So for ZrS2 (CdI2 type), we're looking for the number of layers where the electron affinity comes out at 5.37 eV, within 0.01 eV. The runs are PBE+D3(BJ), done in GPAW. We can't pick any setting we like. We can run at 1, 2, 3 and 4 layers, and only there.

Start with 3 layers. It comes out at 5.41 eV. That's too high. One run doesn't tell us which way to go. So we try 4 layers next. It gives 5.42 eV. Wrong direction. We turn around and try 2 layers. Result: 5.37 eV. That is close enough to 5.37 eV. The search is done after three runs.